This search concerns ZnSiN2 (R3m): which pressure gives a lattice parameter a of 3.041 Å, within 0.002 Å? Each run is a PBE+D3(BJ) calculation in Quantum ESPRESSO. The settings available for the runs are 0, 3, 6 and 9 GPa, and no others.

We start at 0 GPa and get 3.057 Å.

Our value is too high, and pressure usually shortens the lattice parameters. The search therefore moves to 3 GPa, where we get 3.041 Å. The value lies within the tolerance of the target, so no further runs are needed.